Finding a crystal with a given mean nearest-neighbour distance among crystals that contain germanium

Which of 16 crystals that contain germanium has a mean nearest-neighbour distance of 2.53 Å, within 0.04 Å? The mean nearest-neighbour distance is calculated for one candidate at a time with PET-MAD-S 1.6 in UPET. The following table shows each candidate with its known mean atomic mass.

```json
[
  {"candidate": "Y2Re4SiGeC2", "structure": "Amm2", "mean atomic mass (u)": 105},
  {"candidate": "Ge2CO6", "structure": "C2", "mean atomic mass (u)": 28},
  {"candidate": "Ba2MgGe2O7", "structure": "P-42_1m", "mean atomic mass (u)": 46},
  {"candidate": "Si2Ge3PbN8", "structure": "C2", "mean atomic mass (u)": 42},
  {"candidate": "HfTiSi2Ge2", "structure": "C2", "mean atomic mass (u)": 71},
  {"candidate": "SrNi2Ge2", "structure": "I4/mmm", "mean atomic mass (u)": 70},
  {"candidate": "Si5Ge3", "structure": "Amm2", "mean atomic mass (u)": 45},
  {"candidate": "Si3GeSnPbN8", "structure": "Pm", "mean atomic mass (u)": 42},
  {"candidate": "GePb5C4", "structure": "R3m", "mean atomic mass (u)": 116},
  {"candidate": "SiGe", "structure": "R3m", "mean atomic mass (u)": 50},
  {"candidate": "Sr2AuPd3Ge4", "structure": "C222", "mean atomic mass (u)": 98},
  {"candidate": "NbW2Ge6", "structure": "C222", "mean atomic mass (u)": 100},
  {"candidate": "GeSnF4", "structure": "C222_1", "mean atomic mass (u)": 45},
  {"candidate": "MoGe", "structure": "P2_13", "mean atomic mass (u)": 84},
  {"candidate": "BaGe2", "structure": "I4_1/amd", "mean atomic mass (u)": 94},
  {"candidate": "Ge5SnN8", "structure": "Pm", "mean atomic mass (u)": 42}
]
```

To decide which candidate to try, we use what is known about crystals that contain germanium. Earlier results show that those with a higher mean atomic mass mostly have a larger mean nearest-neighbour distance.

The first calculation is for GeSnF4 and gives 1.98 Å.

Too low. Following the rule of thumb, we pick BaGe2, with a higher mean atomic mass of 94 u. The result is 2.77 Å.

Linear estimate from the last two results: mean atomic mass about 79 u. The nearest remaining candidate, MoGe at 84 u, gives 2.51 Å.

The result lies within the tolerance around the target, which makes this crystal the answer to the search.